This search looks for the biaxial strain in the (001) plane at which the band gap of Sr2ZrSnO6 (C2/m) comes to 3.543 eV, to within 0.010 eV. PBE calculations, run in VASP. The grid of settings is fixed at -0.75, 0, +0.75 and +1.5 %, so every run has to use one of these.

Starting at 0 %: 3.717 eV. Above target. One run does not show which way to go, so +1.5 % is tried next: 3.541 eV. The target is met within tolerance after two runs. No further runs.